To find which of 8 crystals of space group P-6m2 that contain silicon reaches a Debye temperature of 339.5 K (within 6.0 K), I calculated candidates one after the other using PET-OMat-S in UPET.

From calculations done before, the volume per atom of each candidate is as follows:

| candidate | volume per atom (Å³) |
|---|---|
| Ti4PdSi | 15.88 |
| Fe7Si4 | 11.84 |
| ZrCo6Si2Ge4 | 12.85 |
| TiNi6Si4 | 11.99 |
| NaLaNi4Si2 | 17.41 |
| NdFeCuSi3 | 15.04 |
| Co3SiGe | 12.53 |
| Mn3Fe3Si2 | 11.26 |

To choose, I relied on what earlier results show for crystals of space group P-6m2 that contain silicon: where the volume per atom is larger, the Debye temperature is mostly lower.

I started with TiNi6Si4, which gave 484.1 K. Too high, so I picked NaLaNi4Si2, whose volume per atom of 17.41 Å³ is larger. Its result was 309.1 K. A linear estimate from the last two results gives a volume per atom of about 16.47 Å³. The nearest candidate still left was Ti4PdSi (15.88 Å³), which gave 366.5 K. Unfortunately, the search ended without finding it. What the results and the search rule point to is a volume per atom between 15.88 Å³ and 17.41 Å³, and there is no untested candidate left in that range. The closest value was that of Ti4PdSi, at 366.5 K.